Sequential SevenNet-l3i5 calculations in SevenNet 0.13.0 are used to identify, among 15 crystals that contain sulfur, a crystal with a shear modulus of 11.0 GPa within 0.6 GPa. Previously calculated formation energies for all candidates are as follows.

```
candidate   structure  formation energy (eV/atom)
Cd3CS            Pmmm                       0.437
FeCu3S4         P-43m                      -0.285
MnBeSeS          Pmm2                      -0.668
TlBiSeS          C2/m                      -0.436
Zn5TeSe2S2       Imm2                      -0.683
Cd2Hg2SeS3       P3m1                      -0.381
MgHg2S3          P3m1                      -0.547
MgGa2Se2S2         C2                      -0.845
Fe3Se2S         P-3m1                      -0.136
La4Se3SO4          Cm                      -2.634
Re3MoTe4S4        R3m                      -0.471
Cd5Te2SeS2        R3m                      -0.541
LiZr4CuS8       F-43m                      -1.427
Ni3Cu3Se5S       P3m1                      -0.161
Ba8S7O          P-3m1                      -2.053
```

The selection is guided by earlier results for crystals that contain sulfur: in these, the shear modulus mostly falls as the formation energy rises. Starting with Fe3Se2S, the shear modulus is 18.8 GPa. Since the result is too high, the next candidate has a higher formation energy. Cd3CS, with 0.437 eV/atom, gives 11.0 GPa. This crystal meets the criterion. The search ends after two runs.